## Identifying a crystal of specified elastic constant C11 among crystals of space group P-3m1 that contain platinum

The question addressed is which of 12 crystals of space group P-3m1 that contain platinum reaches an elastic constant C11 of 114 GPa, within 6 GPa. The elastic constant C11 is obtained candidate by candidate from PET-OMAD-S calculations in UPET. The mean nearest-neighbour distance of each candidate is known from earlier calculations and is listed below.

<table>
<tr><th>candidate</th><th>mean nearest-neighbour distance (Å)</th></tr>
<tr><td>Al2CdPt</td><td>2.5603</td></tr>
<tr><td>ZnPtSn2</td><td>2.6536</td></tr>
<tr><td>Ga3Pt2</td><td>2.5254</td></tr>
<tr><td>Rb2PtC2</td><td>2.1496</td></tr>
<tr><td>Al2InPt</td><td>2.5714</td></tr>
<tr><td>AgPt</td><td>2.7624</td></tr>
<tr><td>ZnGa2Pt</td><td>2.5399</td></tr>
<tr><td>BaSrPt2As2</td><td>2.7671</td></tr>
<tr><td>Cs2PtC2</td><td>2.2076</td></tr>
<tr><td>AgPtBi2</td><td>2.8222</td></tr>
<tr><td>K2PtC2</td><td>2.0931</td></tr>
<tr><td>ZnAl2Pt</td><td>2.5256</td></tr>
</table>

Since earlier results for crystals of space group P-3m1 that contain platinum show a higher elastic constant C11 mostly where the mean nearest-neighbour distance is larger, the candidates are chosen with this in view.

The search begins with Al2CdPt, which gives 98 GPa.

This is too low, so a crystal with a larger mean nearest-neighbour distance is taken next. The choice is Al2InPt, with a mean nearest-neighbour distance of 2.5714 Å, and it gives 117 GPa.

This crystal therefore meets the target of 114 GPa, and the search concludes after two runs.